To find a crystal with a surface energy of 2.906 J/m², within 0.070 J/m², among 11 films that contain hafnium, the candidates are calculated successively with r2SCAN+rVV10 in the unnamed code. Previous calculations supply the following values of the mean nearest-neighbour distance for the candidates.

```
candidate        crystal structure    film  mean nearest-neighbour distance (Å)
HfGeO4(101)                 I4_1/a   8.8 Å                                 1.81
HfTiSi2Ge2(110)               F222   8.6 Å                                 2.53
Hf2TiC3(110)                I4/mmm   9.1 Å                                 2.20
HfSnO4(010)                   Cmmm  10.4 Å                                 2.02
ThHfSi2O8(100)               I-4m2   6.9 Å                                 1.73
HfO2(010)                     Pnma   9.9 Å                                 2.07
HfNi3(0001)                   R-3m  12.7 Å                                 2.52
ZrHfTiN3(010)                 Imm2   4.5 Å                                 2.14
HfNiGe(110)           half-Heusler  10.2 Å                                 2.45
Hf2TaSi2(100)               P4/mbm   6.8 Å                                 2.58
HfTiO4(100)                   C2/m  10.3 Å                                 1.94
```

In earlier results for films that contain hafnium, the mean nearest-neighbour distance and the surface energy mostly rise together, those with a larger mean nearest-neighbour distance having a higher surface energy. This serves as a guide to the choice.

The first candidate is HfO2(010), for which the surface energy comes out as 1.817 J/m². Since the value falls short of the target, the next candidate should have a larger mean nearest-neighbour distance. The choice falls on Hf2TaSi2(100) (2.58 Å), which gives 3.035 J/m². Drawing a straight line through the two most recent results, the target corresponds to a mean nearest-neighbour distance of approximately 2.53 Å. The closest remaining candidate is HfTiSi2Ge2(110), at 2.53 Å, which gives 2.182 J/m². The search concluded without a result after three runs. Taken together with the guiding criterion, the computed values indicate a mean nearest-neighbour distance between 2.53 Å and 2.58 Å for the sought crystal, but no untried candidate lies within that range. Of the crystals studied, Hf2TaSi2(100) came nearest, with 3.035 J/m².